Sought here is the biaxial strain in the (0001) plane at which VMnB2O6 (R-3) attains a maximum atomic spin moment of 4.01 μB, within 0.01 μB, as calculated with PBE in the unnamed plane-wave code. At present, runs can be set up at -1.2, 0, +1.2 and +2.4 % only.

A first run at 0 % results in 3.88 μB. Since the value is too low and the direction is not yet known, a second run follows at −1.2 %, giving 3.82 μB. The last two runs, joined by a straight line, point to about +2.6 %. Taking the nearest setting, +2.4 %, gives 4.01 μB. That is close enough to 4.01 μB, so the search stops after three runs.